Which of 15 crystals of three elements has a shear modulus of 79 GPa, within 3 GPa? Candidates are calculated one at a time with SevenNet-0 in SevenNet. We list the volume per atom of the candidates in the table below. The values are taken from earlier calculations.

| candidate | structure | volume per atom (Å³) |
|---|---|---|
| NiCuIr2 | P-6m2 | 13.1 |
| Ga2GeS | I-42d | 22.9 |
| Ta2NbC3 | Immm | 11.3 |
| Fe4Ni3Pt | C2/m | 11.8 |
| MgMnS2 | R3m | 22.6 |
| Nb2W2C3 | I4/mmm | 12.3 |
| Al2CoCu | Pmc2_1 | 12.7 |
| LuHS | P4/nmm | 14.4 |
| VMnFe4 | P6_3mc | 11.7 |
| Mg3Zr2O7 | Cmc2_1 | 11.7 |
| LiTaO3 | R-3c | 11.0 |
| Mn2Ni9Pt | Cmmm | 11.5 |
| InAuSn | P4/nmm | 25.6 |
| Zr3HfO8 | P1 | 12.1 |
| TaNbW2 | F-43m | 17.1 |

Among crystals of three elements, a larger volume per atom mostly goes with a lower shear modulus. This is known from earlier results. We use it to choose the next candidate.

1. The first candidate is Al2CoCu, with a shear modulus of 38 GPa.
2. This result is too low, so the next candidate should have a smaller volume per atom. It is LiTaO3, with a volume per atom of 11.0 Å³, and gives 87 GPa.
3. Drawing a straight line through the last two results gives a volume per atom near 11.3 Å³. Ta2NbC3, with a volume per atom of 11.3 Å³, is the nearest candidate left and yields 131 GPa.
4. The result for Ta2NbC3 moved away from the target, against the rule of thumb. The volume per atom is therefore not all that counts. Since the value is too high, Nb2W2C3 is taken next for its larger volume per atom of 12.3 Å³. The result is 77 GPa.

The crystal therefore meets the target. No further candidates were examined.